We look for the biaxial strain in the (001) plane at which the density of Si5Ge3 (Amm2) equals 3.41 g/cm³, allowing a tolerance of 0.01 g/cm³. The answer comes from calculations with CHGNet 0.3.0 in the chgnet package. Calculations are available only at the following settings: 0, +1.5, +3 and +4.5 %.

A first calculation at 0 % yields 3.44 g/cm³. The value so far is too high. Since stretching a crystal usually lowers its density, the next setting to try is +1.5 %, which gives 3.41 g/cm³. This meets the target within the tolerance, and the search stops after two runs.